Aim: find the biaxial strain in the (10-10) plane at which SiC (wurtzite) has a minimum direct gap of 3.918 eV, within 0.006 eV. The runs use PBE+D3(BJ) in Quantum ESPRESSO. Only -2.25, -1.5, -0.75 and 0 % are on offer as run settings.

We begin at 0 %, which gives 3.995 eV. Value too high on the first run, at the limit of the range. With only one side left to try, -1.5 % is the obvious next step. It returns 3.921 eV. That is within the tolerance of the target, so the search stops here after two runs.